This memo covers a search through 15 crystals that contain gallium for a formation energy of -0.51 eV/atom, with a tolerance of 0.05 eV/atom. I run PET-MAD-S 1.6+D3(BJ) calculations in UPET on one candidate at a time.

The table below lists the mean nearest-neighbour distance of each candidate from earlier calculations.

```
candidate,structure,mean nearest-neighbour distance (Å)
Sc2GaN3,P-3m1,2.1789
Ga3CuAsPTe2,I2_12_12_1,2.4472
Al2GaB3P6,Cm,2.0685
Ga4TeSeS2,P3m1,2.4306
Ga10SbAsP8,Pm,2.3603
ScGaN2,C2/m,2.1283
Al5GaN6,P3m1,1.8905
Ga3SbAsP,Imm2,2.4494
AlGaTe2,P3m1,2.5684
AlGa4N5,R3m,1.9230
YGaN2,P3m1,2.0154
Al2Ga3InSb6,Cm,2.6587
LiGa2AgTe4,I-4,2.6522
AlGaInP3,P3m1,2.3818
LiGaTe2,I-42d,2.6455
```

I picked the candidate using earlier results for crystals that contain gallium, where the formation energy is mostly higher when the mean nearest-neighbour distance is larger. The first candidate is LiGaTe2, with a formation energy of -0.75 eV/atom. The value lies below the target, which points to a larger mean nearest-neighbour distance. The next candidate is Al2Ga3InSb6, with 2.6587 Å, and it yields -0.21 eV/atom. That is too high, so the next candidate should have a smaller mean nearest-neighbour distance. I chose LiGa2AgTe4, whose mean nearest-neighbour distance is 2.6522 Å. It gives -0.54 eV/atom. This is the crystal I was looking for, so the search ends here.